The search covers 13 crystals of space group R-3m. For each candidate, SIESTA calculates the mean nearest-neighbour distance with PBEsol. The target is 2.073 Å, with a tolerance of 0.030 Å.

The mean atomic mass of every candidate is already known and is listed below.

```
candidate  mean atomic mass (u)
AgW3                      164.8
CuBiO2                     76.1
YGaN2                      46.7
ZnNiSe2                    70.5
BaSrF4                     50.2
RbLuS2                     81.1
Pd3Bi2S2                  114.5
YInN2                      57.9
TiVC2                      30.7
Li4NF                      10.1
Hf2CN                      95.7
W3Mo                      161.9
Cu3Ag2                     81.3
```

Earlier results cover crystals of space group R-3m. They show that a higher mean atomic mass mostly comes with a larger mean nearest-neighbour distance. The workflow uses this to pick candidates.

The search begins with Li4NF, which gives a mean nearest-neighbour distance of 2.015 Å.

The value is too low. TiVC2 is calculated next, because its mean atomic mass of 30.7 u is higher. The result is 2.093 Å.

This crystal meets the tolerance. The search among candidates is complete.